Task: find which of 16 films with (11-20) faces has an electron affinity of 4.38 eV within 0.06 eV, calculating the electron affinity with LDA in CP2K for one candidate at a time. The geometries come from an earlier relaxation with PBE. Band gap for each candidate, from earlier calculations:

```
candidate            crystal structure             film  band gap (eV)
Tl3ICl2(11-20)                   P-6m2            6.9 Å           2.28
Al2Ga2SbAs3(11-20)                 R3m            8.3 Å           0.97
In5Sb2As2P(11-20)                  R3m            4.5 Å           1.28
Al2SbP(11-20)                      R3m            8.3 Å           0.93
ZnCdHgS3(11-20)                   P3m1            6.1 Å           1.47
AlGaIn2N4(11-20)                  P3m1            8.4 Å           0.74
Al2Ga2AsP3(11-20)                  R3m            9.8 Å           0.92
CdSnTe3(11-20)                     R3m            6.5 Å           0.24
Al2Ga2InSb5(11-20)                 R3m            4.5 Å           1.14
GaAlP2(11-20)                     P3m1            7.8 Å           1.70
ZnCdSeS(11-20)                    P3m1            4.1 Å           2.49
Al2Ga3Sb3As2(11-20)                R3m            4.3 Å           1.28
SiGe(11-20)                       P3m1  8.0 Å, H-capped           1.22
Cd4HgS5(11-20)                     R3m            4.2 Å           1.82
SiSn(11-20)                       P3m1  8.5 Å, H-capped           0.93
Al2AsP(11-20)                     P3m1            5.9 Å           1.06
```

The choice is guided by earlier results for films with (11-20) faces: a larger band gap mostly means a smaller electron affinity.

The first run, for Al2Ga2SbAs3(11-20), gives 4.13 eV. Too low. Next is AlGaIn2N4(11-20), whose band gap is smaller (0.74 eV). Result: 4.93 eV. A straight line through the last two results puts the target at a band gap of about 0.90 eV. Nearest among those left is Al2Ga2AsP3(11-20) (0.92 eV), which gives 4.60 eV. The result is too high. Al2SbP(11-20), with the larger band gap of 0.93 eV, follows and gives 4.35 eV. So this crystal is the one sought.